At what biaxial strain in the (0001) plane does Na3Sb (P6_3/mmc) have a density of 2.73 g/cm³, within 0.01 g/cm³? Calculations with r2SCAN in VASP answer this. The data cover the settings -2, -1, 0, +1 and +2 % and no others.

A first calculation at +2 % returns 2.63 g/cm³. The value so far is too low. Since stretching a crystal usually lowers its density, the next setting is +1 %, on the side this points to. It gives 2.68 g/cm³. The last two runs, joined by a straight line, point to roughly 0.0 %. 0 % is the closest setting available and yields 2.73 g/cm³. Here the result is close enough to 2.73 g/cm³ to fall within the tolerance, which ends the search.

In the table that follows, each run is given in the order it was carried out.

```
strain (%)  density (g/cm³)
2                      2.63
1                      2.68
0                      2.73
```